## Search over thickness of a hydrogen-capped film with (11-20) faces for a target ionisation energy of Ge (P6_3/mmc)

Runs with PBE in VASP were carried out on Ge (P6_3/mmc) to find the thickness of a hydrogen-capped film with (11-20) faces that gives an ionisation energy of 5.4 eV, within 0.1 eV. The runs are limited to 4, 6, 8 and 10 Å, and no other settings can be calculated.

A first run was made at 8 Å, giving 4.7 eV. This value is too low, and from a single run the direction of the correction cannot be told, so a second run was made at 10 Å. It gave 4.5 eV. Since the last step moved away from the target, a run on the other side, at 6 Å, was made and gave 5.0 eV. The next run was made further along, at 4 Å, because the last step had not gone far enough. It gave 5.4 eV. As the target is reached within the tolerance, the search is stopped. Four runs were made in all.